### Selection from crystals of space group I4/mmm that contain fluorine by band gap

This search targets a band gap of 4.8 eV, within 0.3 eV, among 10 crystals of space group I4/mmm that contain fluorine. Each candidate is calculated separately with HSE06 in the unnamed code. These calculations start from structures relaxed with PBEsol. For all candidates, the mean atomic mass is available beforehand:

| candidate | mean atomic mass (u) |
|---|---|
| Sc2Pb3O5F2 | 69.13 |
| K2Na3F5 | 24.22 |
| In2Pb3O5F2 | 80.77 |
| In2NiF4 | 52.05 |
| NaLi4F5 | 14.57 |
| K2MnF4 | 29.88 |
| Al2TlAgF8 | 43.18 |
| Li4AgF5 | 23.06 |
| Tl2Pb3O5F2 | 95.70 |
| Au2Pb3O5F2 | 94.46 |

Prior data on crystals of space group I4/mmm that contain fluorine link a higher mean atomic mass with a smaller band gap in most cases. This relation directs the search. First, Al2TlAgF8 is calculated, yielding 4.4 eV. The value is too low. Next comes K2MnF4, with a lower mean atomic mass of 29.88 u, giving 4.8 eV. With the target of 4.8 eV met, this crystal is the one sought, found after two runs.